This entry finds the pressure at which the change in volume per atom of BaF2 (fluorite) reaches −5.3 %, within 0.3 %. Calculations with PBEsol in VASP supply each value. Only the settings 2, 4, 6 and 8 GPa are available for this search.

The search begins at 6 GPa, which yields −7.6 %. That falls short of the target. To learn which way to go, a second run at 4 GPa follows and returns −5.4 %. This result is close enough to −5.3 %, and the search ends after two runs.